This brief records a search among 11 crystals that contain aluminium for an effective electron mass of 0.18 mₑ (tolerance 0.01 mₑ). Each candidate is calculated in turn with CP2K at the PBE+D3(BJ) level. The crystal structures had been relaxed beforehand with PBE.

Previous calculations give the following minimum direct gaps for the candidates.

\begin{tabular}{lr}
\hline
candidate & minimum direct gap (eV) \\
\hline
Al3In2As5 (C2) & 0.83 \\
AlGa6InP8 (Pm) & 1.28 \\
Al8GaInAs10 (Cm) & 1.17 \\
CdAl2O4 (spinel) & 2.69 \\
Al3In2As3P2 (R3m) & 0.72 \\
AlB2N3 (Imm2) & 3.32 \\
Al6GaAs7 (R3m) & 1.21 \\
Al2GaAsN2 (P2\_1) & 2.01 \\
Ga3AlN4 (Pm) & 2.23 \\
Al8GaInSb10 (Cm) & 0.76 \\
Al2In3P5 (R3m) & 1.16 \\
\hline
\end{tabular}

The selection is guided by a trend seen in earlier results for crystals that contain aluminium: those with a larger minimum direct gap tend to have a larger effective electron mass.

The search starts with Al6GaAs7, and the result is 0.10 mₑ. Being too low, the last result points to a larger minimum direct gap. Ga3AlN4, with 2.23 eV, is calculated next and gives 0.20 mₑ. Drawing a straight line through the last two points gives a minimum direct gap of approximately 2.03 eV. Among the candidates not yet calculated, Al2GaAsN2 (2.01 eV) is nearest, and it gives 0.18 mₑ. This crystal therefore meets the requirement, and the search concludes after three runs.